# Finding a target formation energy among crystals of space group Pm-3m that contain carbon

Which of 12 crystals of space group Pm-3m that contain carbon has a formation energy of −0.3705 eV/atom, within 0.0300 eV/atom? We calculate the formation energy for one candidate at a time, with SevenNet-l3i5 in SevenNet 0.13.0.

Earlier calculations give the mean nearest-neighbour distance of each candidate. The table below lists them.

| candidate | mean nearest-neighbour distance (Å) |
|---|---|
| ScRh3C | 2.2229 |
| Co3SnC | 2.0805 |
| Sc3AlC | 2.4429 |
| Ta3AlC | 2.3073 |
| YC6 | 1.5594 |
| GaNi3C | 2.0428 |
| V4CN3 | 2.0636 |
| Mn3GaC | 2.0716 |
| Ti4C3N | 2.1619 |
| Y3GaC | 2.6375 |
| Mn3SnC | 2.1063 |
| Mn3AlC | 2.0618 |

Among crystals of space group Pm-3m that contain carbon, a larger mean nearest-neighbour distance mostly goes with a lower formation energy. Earlier results show this. It guides our choice.

The first candidate is Sc3AlC. Its formation energy comes out as −0.6443 eV/atom. This is too low. So we pick a crystal with a smaller mean nearest-neighbour distance: Ta3AlC, with 2.3073 Å. It gives −0.3587 eV/atom. So this is the crystal we were looking for.